**Aluminium-doped crystals with a desired maximum gap near the Fermi level**

Which of 13 aluminium-doped crystals has a maximum gap near the Fermi level of 2.492 eV, within 0.090 eV? We calculate the maximum gap near the Fermi level one candidate at a time with GFN1-xTB in tblite 0.8.0.

Each candidate's distance to the site's neighbours, taken from earlier calculations, is listed in the table.

| candidate | crystal structure | defect | mean distance to neighbours (Å) |
|---|---|---|---|
| BP | – | Al-doped, sheet, cell of 32 atoms | 2.253 |
| GaB4P2N3 | R3m | Al-doped, cell of 40 atoms | 1.881 |
| GeSiC2 | R3m | Al-doped, cell of 28 atoms | 2.085 |
| BN | – | Al-doped, sheet, cell of 32 atoms | 1.776 |
| Si7Ge8Sn | Cm | Al-doped, cell of 32 atoms | 2.490 |
| GeC | P3m1 | Al-doped, cell of 30 atoms | 2.046 |
| Si5SnC6 | Cm | Al-doped, cell of 48 atoms | 2.104 |
| Si4GeC5 | P3m1 | Al-doped, cell of 40 atoms | 2.073 |
| Ge | P4_32_12 | Al-doped, cell of 24 atoms | 2.595 |
| TiO2 | P4_2/mnm | Al-doped, +1.2% biaxial strain in the (001) plane, cell of 24 atoms | 1.950 |
| Si5Ge7 | P3m1 | Al-doped, cell of 36 atoms | 2.504 |
| Si5PbC6 | P3m1 | Al-doped, cell of 36 atoms | 2.132 |
| Si5Ge3 | Cm | Al-doped, cell of 32 atoms | 2.490 |

For aluminium-doped crystals, earlier results link a larger distance to the site's neighbours mostly to a smaller maximum gap near the Fermi level. This guides the selection.

The calculation begins with Al-doped Ge and yields 0.252 eV. Too low. A smaller distance to the site's neighbours is needed, so Al-doped TiO2 (distance to the site's neighbours 1.950 Å) is calculated, giving 1.631 eV. The value is too low. Al-doped BN, with a smaller distance to the site's neighbours (1.776 Å), gives 2.438 eV. This crystal fulfils the requirement, and the search is complete after three runs.